Searching crystals of space group Pm for a set maximum zone-centre phonon frequency without LO shift

Among 10 crystals of space group Pm, the aim was a maximum zone-centre phonon frequency without LO shift of 728.51 cm⁻¹ to within 30.00 cm⁻¹. Each candidate was calculated in turn with PET-OMAD-S in UPET. Each candidate's mean nearest-neighbour distance, taken from earlier calculations, is given in the table.

```
candidate   mean nearest-neighbour distance (Å)
TaNbV2O10                                 1.782
Ti3VSi3Ge                                 2.547
NbWMo2                                    2.731
AuB3P3                                    1.846
Al2Cu3Ag3                                 2.626
GeSn2Pb                                   2.704
Ti2PtMoSi4                                2.445
ZrHf3CN3                                  2.257
Al6AsN5                                   1.932
Ga7BP8                                    2.227
```

We relied on a trend seen earlier for crystals of space group Pm, where those with a larger mean nearest-neighbour distance mostly had a lower maximum zone-centre phonon frequency without LO shift.

The search began with NbWMo2, at 257.72 cm⁻¹. The result was below the target, so Ga7BP8 came next, at a smaller mean nearest-neighbour distance of 2.227 Å. It gave 620.66 cm⁻¹. The value fell short of the target, so we moved to a smaller mean nearest-neighbour distance and took Al6AsN5 (1.932 Å), which gave 749.33 cm⁻¹. This was the crystal the search had been looking for, found after three runs.